# Setting the minimum direct gap of SrTiO3 (cubic perovskite) through the biaxial strain in the (001) plane

At which biaxial strain in the (001) plane does the minimum direct gap of SrTiO3 (cubic perovskite) reach 3.51 eV, within 0.01 eV? Answered by G0W0@PBE calculations in ABINIT. Before these runs, each structure was relaxed with PBE. Choice of setting is restricted to -1, -0.5, 0, +0.5 and +1 %.

At 0 % the result is 3.58 eV. The result is too high. To find the direction, a run at +1 % follows: 3.51 eV. This is within tolerance, and the search ends after two runs.